### Finding, among crystals of three elements, a crystal that meets a required elastic constant C12

This section follows a search among 10 crystals of three elements for an elastic constant C12 of 236 GPa, within 4 GPa, in which the candidates are calculated one at a time with MACE-MPA-0 in MACE. For each of the candidates, the mean nearest-neighbour distance has been determined in previous calculations. The values are as follows.

| candidate | mean nearest-neighbour distance (Å) |
|---|---|
| Mg2HgS3 (P3m1) | 2.4969 |
| Al3Ni2Ag3 (P4mm) | 2.6080 |
| Na3SbO4 (P-43n) | 2.0851 |
| Li2LuMg (Heusler) | 3.0686 |
| K5Sr2Bi3 (I4/mmm) | 3.6213 |
| ReWO6 (P4/mmm) | 1.8995 |
| MnFe2Ni (P3m1) | 2.4463 |
| MoTe2O9 (P-3m1) | 1.9135 |
| Hf4GeSn3 (P-43m) | 2.6880 |
| MgAlAu (half-Heusler) | 2.7015 |

Earlier results for crystals of three elements show that those with a larger mean nearest-neighbour distance mostly have a lower elastic constant C12. This guides the choice among the candidates. The first candidate is Hf4GeSn3, whose elastic constant C12 comes out as 66 GPa. As the last result is too low, we move to MoTe2O9, whose mean nearest-neighbour distance is smaller at 1.9135 Å, and obtain 73 GPa. Being too low, this points towards a smaller mean nearest-neighbour distance. The candidate ReWO6, with a mean nearest-neighbour distance of 1.8995 Å, gives 238 GPa. This meets the target 236 GPa within the tolerance, and the search among the crystals concludes after three runs.